We search 15 crystals of space group P4/mmm for a density of states near the Fermi level of 0.80 states/eV per atom within 0.03 states/eV per atom, calculating each candidate separately with r2SCAN+rVV10 in VASP. The crystal structures come from an earlier relaxation with r2SCAN. The following table gives the known mean atomic mass for all candidates.

```
candidate,mean atomic mass (u)
AlAgRe2,126.82
GaAgRe2,137.50
LaTiSO2,50.17
Sc2ZnGa,56.25
BaCaTa2O6,63.53
Al4CoNi2Pt,59.92
LaTiAl2O6,33.67
BaSrTa2O6,68.28
HfTiCN,63.09
NbRh,97.91
Sr2NbBiO6,57.31
InAgRe2,148.78
Al2CuRh,55.10
HfTaB2,95.27
Nb2CN,52.96
```

The search draws on a trend from earlier results: crystals of space group P4/mmm with a higher mean atomic mass mostly have a higher density of states near the Fermi level.

AlAgRe2 comes first and gives a density of states near the Fermi level of 0.90 states/eV per atom.

Since the value is too high, we move to a lower mean atomic mass and calculate NbRh (97.91 u), which yields 0.79 states/eV per atom.

With this result inside the tolerance, the search is complete.